The task is to locate the strain along [001] under uniaxial stress at which Ba3SrZr2Nb2O12 (I4mm) reaches a volume per atom of 13.890 Å³, with a tolerance of 0.006 Å³. Calculations were done with PBEsol in the unnamed code. Runs are available only at -0.5, 0, +0.5 and +1 %.

At 0 %, the starting point, the result is 13.930 Å³.
The value so far is too high. Since stretching a crystal usually gives it more volume, the next run moves to -0.5 %, which gives 13.891 Å³.
Since this is within tolerance, the search ends after two runs.